## PtRhMo2 (Pmm2): density of states near the Fermi level as controlled by biaxial strain in the (100) plane

The question addressed here is what biaxial strain in the (100) plane gives PtRhMo2 (Pmm2) a density of states near the Fermi level of 0.886 states/eV per atom, to within 0.005 states/eV per atom. Each step is a calculation with PBEsol, carried out in VASP. The available settings are limited to -1.6, -0.8, 0, +0.8 and +1.6 %.

Starting at -0.8 %, the value obtained is 0.831 states/eV per atom.

Too low so far. To establish the direction, a second point is taken at 0 %, which yields 0.856 states/eV per atom.

Drawing a straight line through the last two results puts the target near +0.96 %. At +0.8 %, the nearest setting available, the value is 0.886 states/eV per atom.

As this is close enough to the target of 0.886 states/eV per atom, no further runs were needed.